We want to know the pressure at which Zn2SeS (P3m1) has a maximum zone-centre phonon frequency without LO shift of 474 cm⁻¹, to within 1 cm⁻¹. The runs below were done with Stillinger-Weber in LAMMPS 22 Jul 2025. Results can be looked up for the settings 0, 1, 2 and 3 GPa, but not for any intermediate setting.

We start at 0 GPa, which gives 458 cm⁻¹. The first run was made at an extreme setting, and the result was below the target. Only one side of the range is left to try. With 1 GPa the value is 464 cm⁻¹. A straight line through the last two runs reaches the target at about 2.7 GPa. The nearest setting available is 3 GPa, which gives 475 cm⁻¹. This is within tolerance: 475 cm⁻¹ at 3 GPa. The search took three runs.